For VSeS (single layer), the biaxial strain in its plane is to be found at which the maximum atomic spin moment comes to 0.56 μB ± 0.01 μB. Each setting is calculated with PBE in Quantum ESPRESSO 7.5. The possible settings for a run are limited to -0.5, 0, +0.5 and +1 %, so the answer has to be found among these values.

A first calculation at 0 % returns 0.47 μB.

The value lies below the target, and a single point does not tell the direction, so we try -0.5 % next and obtain 0.43 μB.

A linear estimate from the last two points puts the target near +1.13 %, so the run is made at +1 %, the closest setting available, and gives 0.56 μB.

The result lies close enough to the target of 0.56 μB, and the search stops after three runs.